Minimum direct gap of GaInP2 (R3m) and the pressure required for a given value

This entry determines, by calculations with mBJ in VASP, the pressure that brings the minimum direct gap of GaInP2 (R3m) to 1.784 eV within 0.010 eV. All structures used here had first been relaxed with PBEsol. The settings open to calculation are restricted to 0, 1.5, 3 and 4.5 GPa.

A first run at 0 GPa gives 1.695 eV. The search began at the end of the range. That first value was too low. So the remaining settings all lie on one side. Next comes 3 GPa, which gives 1.857 eV.

The straight line through the two most recent results meets the target at about 1.6 GPa. The nearest possible setting is 1.5 GPa, and it gives 1.780 eV. That result lies within the tolerance, and the search is complete.